Matching a wanted surface energy among films with (110) faces

We search 16 films with (110) faces for a surface energy of 0.35 J/m², allowing a deviation of 0.03 J/m². The calculations, one candidate at a time, use PET-MAD-S 1.6+D3(BJ) in UPET. Before starting, we gather the mean nearest-neighbour distance of each candidate from earlier calculations in the following table.

\begin{tabular}{lrrr}
\hline
candidate & crystal structure & film & mean nearest-neighbour distance (Å) \\
\hline
BaTiS4(110) & C2/c & 12.7 Å & 2.313 \\
NbP(110) & I4\_1md & 7.0 Å & 2.446 \\
KF(110) & rock salt & 5.6 Å & 2.605 \\
CdS(110) & zinc blende & 4.2 Å & 2.454 \\
RbK2Cl3(110) & I4/mmm & 9.5 Å & 3.123 \\
CaSeO3(110) & Pnma & 10.3 Å & 1.817 \\
InP(110) & zinc blende & 10.3 Å & 2.524 \\
GaAs(110) & zinc blende & 22.0 Å & 2.435 \\
LaVO4(110) & I4\_1/amd & 5.3 Å & 1.815 \\
Na3Li3I2Cl4(110) & P2/m & 10.4 Å & 2.466 \\
LiI(110) & rock salt & 10.5 Å & 2.847 \\
CdSnAs2(110) & I-42d & 4.3 Å & 2.554 \\
GaSb(110) & zinc blende & 4.4 Å & 2.615 \\
HgSe(110) & zinc blende & 6.5 Å & 2.622 \\
Ga2BiSb(110) & I-42d & 8.9 Å & 2.667 \\
TiO2(110) & P4\_2/mnm & 16.1 Å & 1.887 \\
\hline
\end{tabular}

We can guide the search with a trend seen in earlier results for films with (110) faces: where the mean nearest-neighbour distance is larger, the surface energy is mostly lower. The first candidate is CdSnAs2(110), and the calculation gives 0.62 J/m². The result lies above the target. Following the rule of thumb, we pick a crystal whose mean nearest-neighbour distance is larger, namely Ga2BiSb(110) (2.667 Å), and obtain 0.60 J/m². Too high. A crystal with a larger mean nearest-neighbour distance should bring us closer, so we try LiI(110) with 2.847 Å, which gives 0.34 J/m². With this result the search is over, because this crystal is the one being sought.